### Setting the density of SiSn3C4 (P-43m) by varying the biaxial strain in the (001) plane

We look for the biaxial strain in the (001) plane that brings the density of SiSn3C4 (P-43m) to 6.174 g/cm³, allowing a tolerance of 0.020 g/cm³. The calculations use PBE in the unnamed plane-wave code. Since calculations could be done at -2.4, -1.2, 0, +1.2 and +2.4 % only, the question must be answered among these values.

We begin at 0 % and obtain 6.095 g/cm³.

The value so far is too low. Since stretching a crystal usually lowers its density, the next setting to try is -2.4 %, which gives 6.275 g/cm³.

A linear estimate based on the last two results gives about -1.1 %. The closest setting available is -1.2 %, and there the result is 6.182 g/cm³.

This lies within the tolerance, so 6.174 g/cm³ counts as reached after three runs in total.

The complete sequence of runs is set out in the following table.

| strain (%) | density (g/cm³) |
|---|---|
| 0 | 6.095 |
| -2.4 | 6.275 |
| -1.2 | 6.182 |